## How to find the biaxial strain in the (001) plane that gives Si3Ge3SnC (Cm) a wanted volume per atom

Here we search for the biaxial strain in the (001) plane that gives Si3Ge3SnC (Cm) a volume per atom of 19.872 Å³, with a tolerance of 0.020 Å³, by running GFN1-xTB calculations in tblite 0.8.0. Runs are available at -2.25, -1.5, -0.75 and 0 % and at no other settings.

The first run, at −0.75 %, gives 19.997 Å³. It helps to recall that stretching a crystal usually gives it more volume. With the value too high, this points us toward −1.5 %, which gives 19.865 Å³. This result is close enough to the target, so the search stops after two runs. If we interpolate between our runs, the setting that gives exactly 19.872 Å³ is about −1.460 %.